Share of Al replaced by Ga required for a target formation energy in Al2AsP (Pmn2_1)

For Al2AsP (Pmn2_1), the share of Al replaced by Ga is sought at which the formation energy equals -0.3958 eV/atom to within 0.0070 eV/atom. The runs are done with PBEsol in the unnamed plane-wave code. Runs are available only at 0, 25, 50, 75 and 100 %.

Starting at 25 % gives a value of -0.4687 eV/atom. With the result too low and only one run so far, a second is made at 0 %: -0.5047 eV/atom. A linear estimate points to roughly 76 %, so the next run is at the nearest setting, 75 %. It gives -0.3955 eV/atom. This is within the tolerance. The search ends after three runs.

The complete sequence of runs is given in the following table.

| share replaced (%) | formation energy (eV/atom) |
|---|---|
| 25 | -0.4687 |
| 0 | -0.5047 |
| 75 | -0.3955 |